Goal: among 10 vanadium-doped crystals that contain carbon, find one whose substitution energy is 0.378 eV within 0.090 eV. Method: SevenNet-l3i5 calculations in SevenNet, one candidate after another. Before choosing, we collect what is already known. Earlier calculations provide the distance to the site's neighbours for each candidate:

| candidate | crystal structure | defect | mean distance to neighbours (Å) |
|---|---|---|---|
| Hf5NbCN5 | P3m1 | V-doped, cell of 36 atoms | 2.210 |
| Si6Ge5C | P3m1 | V-doped, cell of 36 atoms | 2.397 |
| MoC | P6_3/mmc | V-doped, cell of 32 atoms | 2.166 |
| Ta2Nb2C3 | R3m | V-doped, cell of 28 atoms | 2.056 |
| TaNbC2 | R-3m | V-doped, cell of 28 atoms | 2.196 |
| TiSiC2 | P3m1 | V-doped, cell of 36 atoms | 1.937 |
| CrMoC2 | P6_3/mmc | V-doped, cell of 32 atoms | 2.143 |
| Ti2SnC | P6_3/mmc | V-doped, +1.6% biaxial strain in the (0001) plane, cell of 32 atoms | 2.093 |
| TaNb2CN2 | P-6m2 | V-doped, cell of 24 atoms | 2.242 |
| Zr3HfC4 | Pm-3m | V-doped, cell of 32 atoms | 2.247 |

Among vanadium-doped crystals that contain carbon, a larger distance to the site's neighbours mostly goes with a higher substitution energy, as earlier results show. We use this to choose among the candidates.

1. First, V-doped Ti2SnC is calculated. The result is a substitution energy of 0.613 eV.
2. To lower the result, we choose a smaller distance to the site's neighbours. The candidate V-doped Ta2Nb2C3 (2.056 Å) gives 0.314 eV.

The result lies within the tolerance around the target, which makes this crystal the answer to the search.